Band gap of BiSbTe3 (single layer) as a function of biaxial strain in its plane

For BiSbTe3 (single layer), the biaxial strain in its plane is varied until the band gap is within 0.01 eV of 0.82 eV. All runs use PBE in GPAW 26.7.0. Structure relaxation was carried out with PBEsol prior to the calculations reported here. Runs exist for 0, +0.75, +1.5 and +3 % only. Other settings are not covered.

A first calculation at +0.75 % gives 0.76 eV. Since the result falls short of the target and one run cannot show the trend, 0 % is tried next. Result: 0.82 eV. The result matches 0.82 eV within the tolerance. The search ends after two runs.